The question is at what biaxial strain in the (001) plane the strain normal to the plane of CsKH2F4 (I422) equals 0.84 %, give or take 0.10 %. Each run is a PBEsol calculation in Quantum ESPRESSO 7.5. Calculations can be done at -1.5, -0.75, +0.75 and +1.5 % and at no other setting.

At -1.5 %, the result is 1.10 %.

The value so far is too high. Since a crystal that is stretched in a plane usually gets thinner across it, the next setting to try is -0.75 %. It gives 0.54 %.

No available setting hits 0.84 %. It lies between the results of the neighbouring settings -1.5 % and -0.75 %, and both miss the tolerance. Closest is -1.5 % at 1.10 %. By linear interpolation, the target would be reached at about -1.15 %.